The goal is the biaxial strain in the (010) plane at which SiGeSn2O8 (Cmmm) has an electronic permittivity of 4.244, to within 0.008. Each run uses PBEsol in VASP. The choice of setting is limited to -1.5, -1, -0.5 and 0 %.

Start at 0 %. This gives 4.358.
The result is too high, and the first run sat at the edge of the range. So only one direction is left. Running -1 % gives 4.241.
This is within the tolerance. The search ends.